The goal is a strain normal to the plane of -0.5 % for CeO2 (fluorite), within 0.1 %. We vary the biaxial strain in the (001) plane and calculate each setting with PBEsol in VASP 6.6.1. Only -1.5, -0.75, +0.75 and +1.5 % are available as settings for the runs.

The first run, at +1.5 %, gives -0.9 %. With the value too low, we turn to +0.75 %, because a crystal that is stretched in a plane usually gets thinner across it. This run gives -0.5 %. This lies within the tolerance, so the search stops here after two runs.